We want to know at which strain along [001] under uniaxial stress the density of VWN2 (Pmm2) comes to 11.547 g/cm³, allowing a deviation of 0.008 g/cm³. Calculations with LAK in VASP give the answer. The set of allowed settings is limited to -2.4, -1.6, -0.8 and 0 %.

As a starting point, we take 0 %. The result is 11.375 g/cm³. We know that stretching a crystal usually lowers its density. With the current value too low, this points to -0.8 % as the next setting, which gives 11.432 g/cm³. From the last two runs, a linear estimate gives about -2.41 %. The run at -2.4 %, the nearest setting available, yields 11.545 g/cm³. This is within the tolerance, so the search ends after three runs.